Task: find the biaxial strain in the (0001) plane at which the minimum direct gap of Al2O3 (R-3c) reaches 6.5 eV within 0.1 eV, using optB88-vdW calculations in CP2K 2026.2. The crystal structures were relaxed beforehand with PBEsol. Runs can be made at -0.75, 0, +0.75 and +1.5 % only.

A first run at 0 % yields 6.3 eV.
Too low, and one run shows no direction, so a second run follows at +0.75 %: 6.1 eV.
A straight line through the last two runs reaches the target near -0.75 %. The nearest available setting, -0.75 %, gives 6.5 eV.
This lies within the tolerance. Done after three runs.